Target: a volume per atom of 16.85 Å³, within 0.40 Å³. Candidates: 10 crystals that contain samarium. Each is calculated in turn with PBE in VASP.

Known mean atomic mass of the candidates:

```
candidate   structure  mean atomic mass (u)
SmFe10Re2        Immm                    83
SmNi2Ge          Pnma                    85
Sm2In2Fe15       R-3m                    72
Sm3MnAs2         Pnma                   109
Sm2Co2Ge         Fdd2                    98
Sm2Mn2In       P4/mbm                   105
Sm2DyCo2P2       Pbcm                    92
SmCr2AlCu2     P6/mmm                    68
Sm6Hf3NiW4   P6_3/mmc                   159
SmLuIn2       Heusler                   139
```

Earlier results for crystals that contain samarium show that those with a higher mean atomic mass mostly have a larger volume per atom. This guides the choice of candidate. Starting with Sm2Co2Ge gives 19.14 Å³. Above the target. SmFe10Re2 has a lower mean atomic mass, 83 u, and gives 13.29 Å³. Linear estimate: a mean atomic mass of about 92 u. Nearest remaining candidate: Sm2DyCo2P2, at 92 u. Result: 18.55 Å³. A straight line through the last two results puts the target at a mean atomic mass of about 89 u. SmNi2Ge comes nearest among those left, at 85 u, and gives 16.50 Å³. The result lies within the tolerance, so this is the crystal being sought.